Goal for Ni4SiGe (Pmc2_1): find the biaxial strain in the (100) plane that gives a volume per atom of 11.15 Å³, to within 0.01 Å³. Runs are done in UPET 0.3.1 at the PET-OMat-S level. We can set up runs at -2.4, -1.6, -0.8 and 0 % and at no other setting.

First run at 0 %: 11.43 Å³. Current value too high. As stretching a crystal usually gives it more volume, -1.6 % is the setting to try now. It gives 11.25 Å³. A straight line through the last two runs reaches the target at about -2.49 %. The nearest available setting is -2.4 %, which gives 11.15 Å³. Target reached, and the search ends after three runs.